The question is which of 16 crystals of the WC type has a Fermi velocity of 5.1 ×10⁵ m/s, within 0.3 ×10⁵ m/s. I calculate the Fermi velocity with LDA in FLEUR, one candidate at a time. The geometries are those relaxed with PBE, a separate step with another method. Here is the known mean atomic mass of every candidate.

```
candidate	mean atomic mass (u)
CoAg	83.4
NiPt	126.9
AgRu	104.5
HfGa	124.1
AlAg	67.4
HfV	114.7
MoN	55.0
NiCu	61.1
CoRh	80.9
GaN	41.9
MgHf	101.4
TiAl	37.4
NiAg	83.3
GaP	50.3
LuHf	176.7
InNi	86.8
```

For crystals of the WC type, earlier results show the Fermi velocity mostly falling as the mean atomic mass rises. I use this to pick the next candidate.

1. I start with NiPt, which gives 2.4 ×10⁵ m/s.
2. The result falls short, so a crystal with a lower mean atomic mass comes next. For InNi (86.8 u) I get 5.1 ×10⁵ m/s.

This meets the target 5.1 ×10⁵ m/s within the tolerance, and the search ends with this crystal.